Can one of 12 crystals of two elements reach a density of 6.757 g/cm³? A match within 0.400 g/cm³ counts. We test candidates one after another with revPBE, run in VASP 6.6.1. The mean atomic mass of every candidate is already known. The table lists it.

```
candidate,mean atomic mass (u)
InN (wurtzite),64
VC (rock salt),31
CaPb2 (P6_3/mmc),151
AlNi (P4/mmm),43
NbIr (P4/mmm),143
RhBi2 (P2_1/c),174
AgIr (WC type),150
HfO2 (Pca2_1),70
FeNi (CsCl type),57
ZrSe (NiAs type),85
AlB2 (P6/mmm),16
CuCl (wurtzite),49
```

Earlier results for crystals of two elements show a pattern. Those with a higher mean atomic mass mostly have a higher density. This guides the choice of the next candidate.

For AlB2, the first candidate, the density is 3.096 g/cm³. The result is below the target. We turn to a crystal with a higher mean atomic mass: InN, at 64 u. Its result is 6.524 g/cm³. This is the crystal the search was looking for.